Which of 14 crystals that contain sodium has a minimum direct gap of 0.94 eV, within 0.20 eV? We calculated the minimum direct gap with LDA in SIESTA, one candidate at a time. The mean nearest-neighbour distance of each candidate, known from earlier calculations, is listed in the following table.

| candidate | mean nearest-neighbour distance (Å) |
|---|---|
| Na2MgSe2 (Ibam) | 2.660 |
| NaAgSe (P4/nmm) | 2.761 |
| NaS (P6_3/mmc) | 2.500 |
| NaBiF4 (R-3m) | 2.318 |
| NaZnCO3F (P-6m2) | 1.618 |
| NaMgF3 (cubic perovskite) | 2.084 |
| NaLiTa2Ge2O10 (C2) | 1.852 |
| NaIn2CuTe2Se2 (C2) | 2.547 |
| NaTlI2 (P4/mmm) | 3.444 |
| NaNb2HO6 (R3) | 1.762 |
| NaCuTe (P4/nmm) | 2.793 |
| NaSbN2 (R-3m) | 2.253 |
| NaBO2 (I-42d) | 1.673 |
| NaCaP (P-62m) | 2.848 |

Earlier results for crystals that contain sodium show that those with a larger mean nearest-neighbour distance mostly have a smaller minimum direct gap. This trend was used to guide the choice among the candidates.

The calculation for NaAgSe, taken first, gives 0.24 eV.

With the value below the target, the search moved to NaIn2CuTe2Se2, a crystal with a smaller mean nearest-neighbour distance (2.547 Å), which gives 0.35 eV.

Since the result is too low, NaBiF4, whose mean nearest-neighbour distance is smaller at 2.318 Å, was calculated next, giving 4.30 eV.

A straight line through the two most recent results meets the target at a mean nearest-neighbour distance near 2.513 Å. The nearest remaining candidate, NaS with 2.500 Å, gives 1.11 eV.

With the tolerance met, this crystal is identified as the one sought.